We want to find the pressure at which PtS (P4_2/mmc) has a mean nearest-neighbour distance of 2.311 Å, give or take 0.003 Å. To find it, we run PET-OMat-S calculations in UPET. The available settings are limited to 0, 3, 6 and 12 GPa.

Starting at 0 GPa, the result is 2.334 Å. Our current value is too high, and pressure usually brings the atoms closer together. The search therefore moves to 3 GPa, which gives 2.317 Å. The last step went the right way but not far enough, so we go on to 6 GPa. It gives 2.303 Å. Here the search finds no suitable setting. Neighbours 3 GPa and 6 GPa give results on either side of 2.311 Å, and both are outside the tolerance. The best we can do is 3 GPa, at 2.317 Å. Interpolating in a straight line between the two results, the target would be reached at about 4.3 GPa.

To close this part, the table below shows each of the runs in turn, in the order they were made.

```
pressure (GPa)  mean nearest-neighbour distance (Å)
0                                             2.334
3                                             2.317
6                                             2.303
```